**Searching crystals that contain carbon for a crystal with the net spin moment per atom I need**

Here 13 crystals that contain carbon are screened for a net spin moment per atom of 0.5 μB, with a tolerance of 0.1 μB, by calculating one candidate after the other with PBE in the unnamed plane-wave code. Earlier calculations already give the density of states near the Fermi level for every candidate, as listed here:

<table>
<tr><th>candidate</th><th>structure</th><th>DOS within 0.2 eV of the Fermi level (states/eV per atom)</th></tr>
<tr><td>Pr3InC</td><td>Pm-3m</td><td>4.0</td></tr>
<tr><td>Sc6Cr2CN</td><td>Fm-3m</td><td>1.1</td></tr>
<tr><td>LiNi3C</td><td>Pm-3m</td><td>0.9</td></tr>
<tr><td>Co8CN</td><td>Fm-3m</td><td>1.4</td></tr>
<tr><td>V2Si3C5</td><td>P3m1</td><td>0.4</td></tr>
<tr><td>ErNbInC</td><td>P6_3mc</td><td>0.9</td></tr>
<tr><td>Sc2Fe3Ru3C2</td><td>P-4m2</td><td>0.9</td></tr>
<tr><td>Pr3AlC</td><td>Pm-3m</td><td>4.0</td></tr>
<tr><td>Al2Co6C</td><td>P4/mmm</td><td>1.0</td></tr>
<tr><td>TaCrMoC3</td><td>P3m1</td><td>0.5</td></tr>
<tr><td>CaNi3C</td><td>Pm-3m</td><td>1.0</td></tr>
<tr><td>Mn3Zn2Cr3C2</td><td>P-4m2</td><td>0.9</td></tr>
<tr><td>TiSi3SnC3</td><td>P3m1</td><td>0.3</td></tr>
</table>

Among crystals that contain carbon, earlier results indicate that a higher density of states near the Fermi level usually goes with a larger net spin moment per atom. That trend is used to guide the search. LiNi3C was calculated first and gives a net spin moment per atom of 0.1 μB. The result is too low, so a crystal whose density of states near the Fermi level is higher comes next. That is Sc6Cr2CN (1.1 states/eV per atom), which gives 1.0 μB. As the result lies above the target, the search continues with Al2Co6C, where the density of states near the Fermi level is lower at 1.0 states/eV per atom, and obtains 0.5 μB. Since this meets the target value 0.5 μB, the search is finished.